Among 9 crystals that contain silver, a crystal with a shear modulus of 60.9 GPa, within 2.0 GPa, is sought. Candidates are calculated one after another with PET-OMat-S, using UPET.

For each candidate, the formation energy has already been calculated. The values are as follows.

```
candidate	structure	formation energy (eV/atom)
TiCoAg2	P4mm	-0.039
NiAgSn	I4/mmm	-0.014
Cu3Ag3Bi2	Pmm2	0.152
CoAgSn2	P-3m1	-0.009
GaAgTe2	I-42d	-0.292
Co3NiCu3Ag	P-6m2	0.222
CuAgRu	P3m1	0.330
CdAg2SnTe2Se2	Ama2	-0.229
CuAg	Pmmn	0.119
```

Among crystals that contain silver, earlier results indicate that a higher formation energy mostly goes with a higher shear modulus. The search uses this as a guide.

Beginning with TiCoAg2, the calculation yields a shear modulus of 35.2 GPa.

To bring the result up, a candidate with a higher formation energy is needed. The next calculation is for Co3NiCu3Ag, with a formation energy of 0.222 eV/atom, and gives 58.4 GPa.

This is below the target, so a crystal with a higher formation energy is taken next. The choice is CuAgRu, whose formation energy is 0.330 eV/atom, and it gives 59.9 GPa.

The crystal thus meets the target of 60.9 GPa, and the search concludes.